Screening films with (010) faces for a target ionisation energy

Among 9 films with (010) faces, we seek one with an ionisation energy of 5.3 eV ± 0.1 eV, computing candidates in turn with rev-vdW-DF2 using VASP 6.6.1. Before these calculations, each structure was relaxed with PBEsol. The band gap of each candidate is known from earlier calculations, as listed below.

```
candidate          crystal structure    film  band gap (eV)
Y2ScGaN4(010)                     Cm   8.1 Å          0.591
Ge4Sn2Te3Se3(010)                 Cm  18.8 Å          0.336
HfTiO4(010)                 P2_12_12   5.1 Å          2.910
Ba2LaSbO6(010)                  C2/m   9.1 Å          1.660
Ge3TeSeS(010)                     Cm   7.9 Å          0.738
ScInN2(010)                     Pmmn   4.6 Å          1.235
CdAs(010)                       Pbca   7.8 Å          0.623
Al4AsP3(010)                      Cm   7.8 Å          1.306
Si2GeN4(010)                  P2_1/m   4.4 Å          0.674
```

The choice is guided by earlier results for films with (010) faces: those with a larger band gap mostly have a higher ionisation energy. The first candidate, Y2ScGaN4(010), gives 3.7 eV. The result falls short of the target. Next is Ba2LaSbO6(010), with a larger band gap of 1.660 eV, which yields 5.3 eV. This crystal is the one sought, and the search ends.